### The Fermi velocity of TiCu (P4/nmm) as a function of pressure

Calculations with PBE in VASP are used to answer one question: at which pressure does TiCu (P4/nmm) reach a Fermi velocity of 3.876 ×10⁵ m/s, within 0.010 ×10⁵ m/s? Runs can only be made at 0, 2, 4, 6 and 8 GPa.

A first calculation at 2 GPa gives 3.735 ×10⁵ m/s.
The result is too low, but one point alone does not show the direction. A second run at 4 GPa gives 3.786 ×10⁵ m/s.
A linear estimate from the last two runs puts the target at about 7.5 GPa. The closest setting we can use is 8 GPa, and it gives 3.881 ×10⁵ m/s.
The run at 8 GPa gives 3.881 ×10⁵ m/s, which is close enough to 3.876 ×10⁵ m/s. The search ends after three runs.